# Finding the biaxial strain in the (0001) plane that gives TiMoN2 (P-6) the wanted mean nearest-neighbour distance

The task is to find out at which biaxial strain in the (0001) plane the mean nearest-neighbour distance of TiMoN2 (P-6) equals 2.075 Å, within 0.003 Å, using calculations with PET-OMat-S in UPET. Only the settings 0, +1.5, +3 and +4.5 % can be used for the runs, so we have to pick from this list.

The first run, at +3 %, gives 2.059 Å. Our result is too low, so we need to move the setting. We know that stretching a crystal usually moves its atoms apart. That points us to +4.5 %, which gives 2.076 Å.

This falls within the tolerance, so the search is finished. Between the runs, the value should pass 2.075 Å at about +4.41 %, if we interpolate.